Using PBE in VASP, we search for the pressure at which the mean nearest-neighbour distance of CaHfAl2O6 (Imm2) equals 1.914 Å within 0.002 Å. Only the settings 0, 4, 8 and 12 GPa are available for runs.

We start at 0 GPa and obtain 1.951 Å. The value so far is too high. Since pressure usually brings the atoms closer together, the next run used 4 GPa, which gave 1.938 Å. A straight line through the last two results meets the target at about 11.4 GPa, so we run at the nearest available setting, 12 GPa, and get 1.915 Å. The result meets the target of 1.914 Å within tolerance, and the search is complete.